# Which of the crystals of three elements has the Debye temperature we want

Among 10 crystals of three elements, is there one whose Debye temperature comes to 275.4 K, within 7.0 K? The Debye temperature of each candidate is worked out in turn, using PBEsol in VASP. For every candidate, the mean atomic mass is known in advance:

```
candidate     structure  mean atomic mass (u)
InNiBi     half-Heusler                 127.5
ScAl2In          P4/mmm                  53.4
TiNbCu2            Pmmm                  67.0
Be3CdTe4          P-43m                  81.2
Y3Mg2Sn           P-3m1                  72.3
NaCuSe           P4/nmm                  55.2
Rb2PbCl6          Fm-3m                  65.6
CaSn2Pb          P4/mmm                 121.2
Al2CoAg         Heusler                  55.2
MgTeO4             Cmcm                  36.0
```

Previous results for crystals of three elements suggest a useful rule: where the mean atomic mass is higher, the Debye temperature is mostly lower. The search makes use of this.

First up is ScAl2In: its Debye temperature comes out at 431.5 K.

Since the value is above the target, a crystal with a higher mean atomic mass comes next. CaSn2Pb, whose mean atomic mass is 121.2 u, yields 189.6 K.

The result falls short, pointing to a crystal with a lower mean atomic mass. We take Be3CdTe4, at 81.2 u, and obtain 258.9 K.

From the last two results, the linear estimate is a mean atomic mass of about 71.7 u. Y3Mg2Sn comes nearest among those not yet tried, with 72.3 u, and gives 277.2 K.

With that result, the search has found its crystal, after four runs.